The aim is to identify, among 13 crystals of four elements, one whose net spin moment per atom equals 1.11 μB within 0.06 μB. Each candidate is calculated separately in FLEUR using PBEsol.

Previous calculations give the following values of the density of states near the Fermi level for the candidates.

<table>
<tr><th>candidate</th><th>DOS within 0.2 eV of the Fermi level (states/eV per atom)</th></tr>
<tr><td>MnCoNi3Pd3 (P-4m2)</td><td>1.09</td></tr>
<tr><td>Fe6CoNi2Pt (P4mm)</td><td>0.90</td></tr>
<tr><td>MnFeCo3Pt3 (P4mm)</td><td>1.11</td></tr>
<tr><td>LaCoCuSi2 (I-4m2)</td><td>0.70</td></tr>
<tr><td>SrEuTi2O6 (I-42m)</td><td>1.06</td></tr>
<tr><td>MnFe3NiPd (Pm)</td><td>1.25</td></tr>
<tr><td>Hf2VRu3Si3 (Amm2)</td><td>0.66</td></tr>
<tr><td>Mn3In2Re3C2 (P4mm)</td><td>0.95</td></tr>
<tr><td>MnFeCo3Ni3 (P-4m2)</td><td>1.16</td></tr>
<tr><td>Fe3CoNiPt3 (P2/m)</td><td>0.74</td></tr>
<tr><td>MnFe2CoB2 (Cm)</td><td>0.71</td></tr>
<tr><td>Mn2Ni4HgSi (R-3m)</td><td>0.63</td></tr>
<tr><td>Mn2CoAuGe2 (P-6m2)</td><td>0.81</td></tr>
</table>

Previous results for crystals of four elements suggest that the net spin moment per atom is mostly larger when the density of states near the Fermi level is higher, and the candidates are chosen accordingly.

The search begins with Mn2Ni4HgSi, for which the calculated net spin moment per atom is 0.97 μB. With the value too low, LaCoCuSi2 is chosen next for its higher density of states near the Fermi level of 0.70 states/eV per atom. The calculation returns 0.13 μB. For LaCoCuSi2 the value moved in the wrong direction. This indicates that the density of states near the Fermi level does not fully determine the result, and the search goes on. With the value too low, MnCoNi3Pd3 is chosen next for its higher density of states near the Fermi level of 1.09 states/eV per atom. The calculation returns 1.06 μB. This is close enough to the target of 1.11 μB, and the search concludes with this crystal after three runs.